### Which share of Cd replaced by Zn brings Cd4Te2SeS (Cm) to the target mean nearest-neighbour distance?

We want the share of Cd replaced by Zn that brings the mean nearest-neighbour distance of Cd4Te2SeS (Cm) to 2.638 Å, allowing 0.008 Å either way. Calculations with Stillinger-Weber in LAMMPS 22 Jul 2025 settle this. Calculations are only available at the following settings: 0, 12.5, 50, 87.5 and 100 %.

The first run, at 12.5 %, gives 2.604 Å.

Too low so far. Since one run gives no direction, we add a run at 87.5 % and get 2.505 Å.

The last step went the wrong way, so we go to the other side, to 0 %. That gives 2.643 Å.

This is close enough to the target of 2.638 Å, and the search ends after three runs.

An interpolation between the runs suggests that exactly 2.638 Å corresponds to about 1.6 %.